The question is which share of Li replaced by Na gives Li3Sb (Fm-3m) a lattice parameter a of 6.7909 Å, within 0.0500 Å. It is answered by calculations with r2SCAN, carried out in VASP. Calculations are available only at the following settings: 0, 33.3, 66.7, 83.3 and 100 %.

The first run, at 100 %, gives 7.4479 Å.

The search proceeds to 83.3 % and obtains 7.3777 Å. This follows from the first run, made at the edge of the range, having returned too high a value, which left only one side to explore.

That moved towards the target without reaching it, so the search goes further, to 66.7 %, which gives 7.2919 Å.

Continuing in the same direction, the next run is made at 33.3 %, and gives 6.7988 Å.

As this falls within the tolerance, the search is complete.